## Picking a crystal by its band gap among crystals of 5 elements

Out of 8 crystals of 5 elements, we want the one with a band gap of 9.5 eV, give or take 0.1 eV. Each candidate gets its own HSE06 run in VASP 6.6.1. The structures weren't relaxed with the same method. That was done beforehand with PBEsol. Here's the mean atomic mass of each candidate. That part is known already.

| candidate | structure | mean atomic mass (u) |
|---|---|---|
| CsCaHfNbO6 | F-43m | 54.0 |
| CsRbNaScF6 | F-43m | 40.0 |
| ZrHfSiSnO8 | Pmmm | 45.4 |
| BaSr2CaZr4O12 | Imm2 | 45.5 |
| KCaHfNbO6 | F-43m | 44.7 |
| Al3In3SbAs3P2 | P31m | 69.5 |
| RbCaHfNbO6 | F-43m | 49.3 |
| NaCaHfNbO6 | F-43m | 43.0 |

In crystals of 5 elements, earlier results link the two the other way round. A higher mean atomic mass mostly means a smaller band gap. We let that steer the choice.

Let's begin with Al3In3SbAs3P2. We get 1.6 eV. The value is too low, so we move to a lower mean atomic mass. We take CsRbNaScF6 (40.0 u) and get 9.5 eV. That matches 9.5 eV. This is the one. It took two runs.